Which of 10 crystals that contain gallium has a band gap of 0.404 eV, within 0.060 eV? The band gap is computed one candidate at a time with PBEsol in SIESTA. Each candidate's mean nearest-neighbour distance, from earlier calculations:

| candidate | mean nearest-neighbour distance (Å) |
|---|---|
| AlGaAsP (Pmm2) | 2.4044 |
| ScGaO3 (C2/m) | 1.8984 |
| Ga4SiGeSe2 (I-4) | 2.4468 |
| Ga3P2N (I-4m2) | 2.2000 |
| Ga3InP4 (R3m) | 2.3861 |
| Ga2CdTe4 (I-4) | 2.6712 |
| GaInSe3 (C2/m) | 2.5855 |
| GaIn6As2P5 (I4mm) | 2.6506 |
| Sc2GaInN4 (P3m1) | 2.0514 |
| GaIn2As2P (P3m1) | 2.5314 |

Earlier results for crystals that contain gallium show that a larger mean nearest-neighbour distance mostly goes with a smaller band gap, which guides the choice here.

First up: Ga3InP4, giving 1.045 eV. Since the value is too high, the next candidate is GaIn2As2P, whose mean nearest-neighbour distance is larger (2.5314 Å). Result: 0.000 eV. A straight line through the last two results puts the target at a mean nearest-neighbour distance of about 2.4752 Å. Closest among those left is Ga4SiGeSe2 (2.4468 Å), which gives 0.639 eV. The search stops here with no candidate found. Both the data so far and the guiding rule point to a mean nearest-neighbour distance between 2.4468 Å and 2.5314 Å. No untried crystal has one in that range. The closest after three runs was the value for Ga4SiGeSe2, 0.639 eV.